The task is to pick from 10 crystals of space group Cmmm the one whose maximum zone-centre phonon frequency without LO shift comes within 20.0 cm⁻¹ of 766.1 cm⁻¹. Calculations with PBEsol in the unnamed plane-wave code are run for one candidate at a time. The volume per atom of every candidate is already known from earlier calculations, and the values are collected in the following table.

```
candidate,volume per atom (Å³)
Ge3PbO8,10.517
TaW7,15.886
Zr3GeO8,11.878
WMoSi2Ge2,14.097
AgMo,15.750
NbCo2Mo,13.005
CdCo6Hg2Si3,12.385
Hf3GeO8,11.707
Ti3GeO8,10.119
In3Ni2Ag,18.368
```

For crystals of space group Cmmm, earlier results indicate that volume per atom and maximum zone-centre phonon frequency without LO shift mostly run against each other. A larger volume per atom tends to mean a smaller value of maximum zone-centre phonon frequency without LO shift, and we let this steer the search.

For CdCo6Hg2Si3, our first candidate, the result is 381.9 cm⁻¹.

This is too low, so we turn to a crystal with a smaller volume per atom: Ti3GeO8, whose volume per atom is 10.119 Å³. It gives 796.3 cm⁻¹.

Joining the last two results by a straight line, we expect the target near a volume per atom of 10.284 Å³. The closest remaining candidate is Ge3PbO8, at 10.517 Å³, which yields 774.7 cm⁻¹.

The result meets the condition, so this is the crystal sought, found after three runs.